This search looks for a crystal with a density of 7.77 g/cm³, within 0.20 g/cm³, among 10 crystals that contain hafnium. Each candidate is calculated separately with SevenNet-l3i5 as implemented in SevenNet. For each candidate, the mean atomic mass is known in advance. The values are as follows.

```
candidate,structure,mean atomic mass (u)
Hf3Ta3Sb2,Pmm2,165.2
HfTiV2N4,P2/m,48.0
HfTiV2O8,Cm,38.0
Hf5Nb3C8,P4/mmm,79.2
Ba4ZrHf3O12,Im-3m,68.4
HfWO4,Pc,71.1
Hf2Ti2CN,Cmmm,79.8
HfSi2CN2,P3m1,45.8
HfSi2,Fddd,78.2
Zr6HfTiN8,P2/m,55.4
```

Within crystals that contain hafnium, earlier results associate a higher mean atomic mass mostly with a higher density, which guides the choice.

The first candidate is HfSi2CN2, with a calculated density of 6.92 g/cm³.

This is below the target, so a crystal with a higher mean atomic mass is taken next: Ba4ZrHf3O12, with a mean atomic mass of 68.4 u. It gives 7.58 g/cm³.

This meets the target within the tolerance, and the crystal sought is thus identified.